# A search for a set maximum zone-centre phonon frequency without LO shift across crystals that contain bismuth

Among 13 crystals that contain bismuth, we look for one whose maximum zone-centre phonon frequency without LO shift equals 291.77 cm⁻¹ within 30.00 cm⁻¹. CP2K 2026.2 calculates the maximum zone-centre phonon frequency without LO shift at the PBE level for one candidate at a time. Earlier calculations give the mean nearest-neighbour distance of each candidate, as listed below.

```
candidate   structure  mean nearest-neighbour distance (Å)
LaAgBiSb       P4/nmm                                3.111
Hg2Bi          P6/mmm                                3.192
Ca2CuBiO4      P4/mmm                                2.274
La2Al3BiO9       Cmmm                                2.063
Sr2BiH         P4/mmm                                2.893
AgAuBi2          Immm                                2.915
PbBi        rock salt                                3.272
ScAlBi2          R-3m                                3.003
K2NbBiO6        Fm-3m                                2.201
LiBiSe2          P4mm                                2.707
B3BiSbAs         P3m1                                2.203
La2PdPtBi2        R3m                                3.015
AlGaBi2        P4/mmm                                3.260
```

The choice draws on earlier results for crystals that contain bismuth: where the mean nearest-neighbour distance is larger, the maximum zone-centre phonon frequency without LO shift is mostly lower.

The first candidate is PbBi, with a maximum zone-centre phonon frequency without LO shift of 64.54 cm⁻¹. To raise the value, we pick a crystal with a smaller mean nearest-neighbour distance, Sr2BiH at 2.893 Å. It gives 569.37 cm⁻¹. A linear estimate places the target at about 3.101 Å in mean nearest-neighbour distance, so we run LaAgBiSb, whose mean nearest-neighbour distance of 3.111 Å is nearest. The result is 138.37 cm⁻¹. From the last two results, a linear estimate gives a mean nearest-neighbour distance of about 3.033 Å. The closest candidate left is La2PdPtBi2 (3.015 Å), which gives 138.47 cm⁻¹. That is too low, so the next candidate has a smaller mean nearest-neighbour distance: AgAuBi2, at 2.915 Å. It gives 145.64 cm⁻¹. After five runs, the search stops with no hit. The rule that guides it points to a mean nearest-neighbour distance from 2.893 Å to 2.915 Å, and the remaining candidates all lie outside that window. AgAuBi2 comes closest, with 145.64 cm⁻¹.